We search 9 films with (11-20) faces for one with an electron affinity of 4.443 eV to within 0.050 eV. Candidates are calculated one after another using optB86b-vdW in VASP 6.6.1. The geometries were taken from a preceding relaxation with PBE.

As a starting point, the table below gives the band gap of each candidate, taken from earlier calculations.

\begin{tabular}{lrrr}
\hline
candidate & crystal structure & film & band gap (eV) \\
\hline
LaTiTaO6(11-20) & P312 & 10.5 Å & 2.816 \\
Pb5TeS4(11-20) & R-3m & 4.3 Å & 1.584 \\
ZnBeO2(11-20) & P3m1 & 7.4 Å & 2.430 \\
ZnGeAsP(11-20) & R3m & 8.0 Å & 0.254 \\
Ga5In10Sb4As11(11-20) & – & 11 Å, Sb at the surface & 0.528 \\
CdSnTe2(11-20) & R-3m & 8.9 Å & 0.345 \\
La2SO2(11-20) & P-3m1 & 4.1 Å & 2.619 \\
SiGe3(11-20) & P3m1 & 12.0 Å, H-capped & 0.845 \\
Li5Ga5Te8Se2(11-20) & – & 11 Å, Se at the surface & 0.676 \\
\hline
\end{tabular}

In films with (11-20) faces, as earlier results show, those with a larger band gap mostly have a smaller electron affinity. The search is directed accordingly. Starting with LaTiTaO6(11-20), we obtain an electron affinity of 4.087 eV. Since the result is too low, the next candidate should have a smaller band gap. We choose ZnBeO2(11-20), with 2.430 eV, and obtain 3.784 eV. Contrary to the rule of thumb, ZnBeO2(11-20) takes the result further from the target. The band gap evidently does not decide alone, and we continue. With the result below the target, we continue with Pb5TeS4(11-20), whose band gap is smaller at 1.584 eV. It gives 3.372 eV. Against the expected trend, Pb5TeS4(11-20) moves the result away from the target, which shows that the band gap is not all that counts. We continue the search. With the result below the target, we continue with CdSnTe2(11-20), whose band gap is smaller at 0.345 eV. It gives 4.419 eV. This crystal is therefore the one that was sought, and the search ends after four runs.